Among 14 crystals that contain nickel, we seek one whose transverse speed of sound is 2.21 km/s, within 0.03 km/s. Calculations with EAM in LAMMPS check the candidates one at a time. For each candidate, the volume per atom comes from earlier calculations. They are listed here.

| candidate | structure | volume per atom (Å³) |
|---|---|---|
| Co3NiPdPt | Pmm2 | 12.3 |
| Fe2NiPt | Pmm2 | 11.7 |
| Ni2Cu7 | P-31m | 11.7 |
| Co2NiAg | I4/mmm | 12.9 |
| Co2NiCu4Pt | P4mm | 11.8 |
| FeNiPt2 | P4/mmm | 12.7 |
| Ni2PdPt2 | Cm | 13.2 |
| NiAg3 | Cmmm | 15.9 |
| FeNi2Pt3 | P2/m | 12.7 |
| CoNiPd2Pt2 | P4mm | 13.5 |
| Fe4Ni3 | C2/m | 11.3 |
| FeNi2 | P-6m2 | 11.2 |
| FeNi2Pt | P2/m | 11.7 |
| NiCu4 | C2/m | 11.7 |

Among crystals that contain nickel, a larger volume per atom mostly goes with a lower transverse speed of sound, according to earlier results. The search uses this to pick the next candidate.

First up is FeNi2, with a transverse speed of sound of 2.52 km/s. Too high. Co3NiPdPt has a larger volume per atom, namely 12.3 Å³, so it comes next. It gives 2.18 km/s. The result is within the tolerance of the target value. This crystal is the answer.